How the biaxial strain in the (0001) plane controls the volume per atom of Si2Ge7Sn (R3m)

Here the task is to find which biaxial strain in the (0001) plane gives Si2Ge7Sn (R3m) a volume per atom of 25.30 Å³, within 0.04 Å³, and GFN1-xTB calculations in tblite do the work. Now, runs can be done at 0, +0.75, +1.5 and +2.25 %, but not at any other setting.

Our opening run at 0 % yields 24.55 Å³.

The value so far is too low, and since stretching a crystal usually gives it more volume, the next setting to try is +1.5 %, which gives 25.05 Å³.

Drawing a straight line through the last two points puts the target near +2.25 %, so we go to +2.25 %, the closest available setting, and get 25.30 Å³.

This lands close enough to 25.30 Å³, so we are done after three runs.

Below, the runs we just went through are gathered into a single table, kept in the order they were done.

```json
[
  {"strain (%)": 0, "volume per atom (Å³)": 24.55},
  {"strain (%)": 1.5, "volume per atom (Å³)": 25.05},
  {"strain (%)": 2.25, "volume per atom (Å³)": 25.30}
]
```